We want to know at which pressure the volume per atom of TiNb3N4 (R-3m) comes to 10.381 Å³, allowing 0.009 Å³ either way. r2SCAN+rVV10 calculations in VASP 6.6.1 will tell us. The settings you can choose from are 0, 1.5, 3 and 6 GPa, and nothing in between can be run.

The calculation at 3 GPa comes out at 10.288 Å³.

We move to 0 GPa, since the value so far is too low and pressure lowers the volume per atom. This run gives 10.383 Å³. The result is within the tolerance, and the search is finished after two runs.